Adjusting strain along [001] under uniaxial stress to reach a set band gap for WMoO6 (Cmm2)

Calculations with r2SCAN in VASP 6.6.1 are used to find the strain along [001] under uniaxial stress at which the band gap of WMoO6 (Cmm2) equals 1.279 eV to within 0.030 eV. Runs can only be made at the following settings: -3, -1.5, 0, +1.5 and +3 %.

Run 1 at 0 %: 1.452 eV. Since the value is too high and one run does not show the trend, the next run is at -3 %. Result: 1.843 eV. A straight line through the two latest points meets the target near +1.3 %, so +1.5 % is chosen. Result: 1.295 eV. The search ends here, since the result is close enough to the target. Total: three runs.